Among 10 crystals that contain selenium, I am looking for one with a maximum zone-centre phonon frequency without LO shift of 155.06 cm⁻¹, within 20.00 cm⁻¹. I calculate the maximum zone-centre phonon frequency without LO shift one candidate at a time with PET-OMAD-S in UPET 0.3.1.

For every candidate I already have the mean atomic mass, given in this table.

| candidate | mean atomic mass (u) |
|---|---|
| BeCd2SeS2 (P3m1) | 62.82 |
| Mg3ZnHg2Se6 (P3m1) | 84.44 |
| Cd2Hg2Te3Se (R3m) | 135.97 |
| Hg5Te3Se2 (R3m) | 154.37 |
| Al4TeSeC2 (R3m) | 42.32 |
| WSe3 (Imma) | 105.19 |
| AlCd2AgSe4 (I-42m) | 84.44 |
| Hg6Te3Se2S (P3m1) | 148.03 |
| ZnPb2SeS2 (P3m1) | 103.81 |
| Ge3TeSe2 (Immm) | 83.91 |

Among crystals that contain selenium, earlier results show that a higher mean atomic mass mostly goes with a lower maximum zone-centre phonon frequency without LO shift. I let this guide which candidate to try. I started with WSe3. Its maximum zone-centre phonon frequency without LO shift comes out as 294.95 cm⁻¹. Above target, so the next candidate is Cd2Hg2Te3Se, with a higher mean atomic mass of 135.97 u. It gives 178.03 cm⁻¹. Drawing a straight line through the two latest results suggests a mean atomic mass of roughly 142.02 u. The closest remaining crystal is Hg6Te3Se2S, at 148.03 u, which yields 237.32 cm⁻¹. For Hg6Te3Se2S the value moved the wrong way, contrary to what the rule of thumb suggests. So the mean atomic mass does not decide everything, and I carry on. Since the result is too high, I moved to Hg5Te3Se2, whose mean atomic mass is higher at 154.37 u. The result is 164.49 cm⁻¹. With this result, I have found the crystal I was looking for, after four runs.